Which of the crystals of the Cu3Au type has the wanted bulk modulus

Among 8 crystals of the Cu3Au type, one with a bulk modulus of 94.52 GPa, within 6.00 GPa, is sought. Calculations with optB88-vdW in CP2K 2026.2 are run one candidate at a time. For each candidate, earlier calculations provide the mean nearest-neighbour distance. These values are given in the table.

```
candidate,mean nearest-neighbour distance (Å)
YPb3,3.492
ScPt3,2.834
ScPd3,2.831
NbZn3,2.793
YIn3,3.293
SrCa3,3.980
Al3Ag,2.902
Rb3Sr,4.805
```

Among crystals of the Cu3Au type, a larger mean nearest-neighbour distance mostly goes with a lower bulk modulus. This follows from earlier results and guides the search.

The first candidate is ScPt3. Its bulk modulus comes out at 201.66 GPa.

The result is above the target. The next choice is SrCa3, with a larger mean nearest-neighbour distance of 3.980 Å. It gives 15.44 GPa.

The last two results, on a straight line, put the target near 3.493 Å in mean nearest-neighbour distance. The nearest remaining candidate, YPb3 (3.492 Å), gives 45.77 GPa.

Too low. A crystal with a smaller mean nearest-neighbour distance is next. Al3Ag has 2.902 Å and gives 71.37 GPa.

The search is complete, and it found nothing. Following the search rule, the wanted crystal should have a mean nearest-neighbour distance from 2.834 Å to 2.902 Å. Not one of the untried candidates lies in this span. Over four runs, the closest value was 71.37 GPa, for Al3Ag.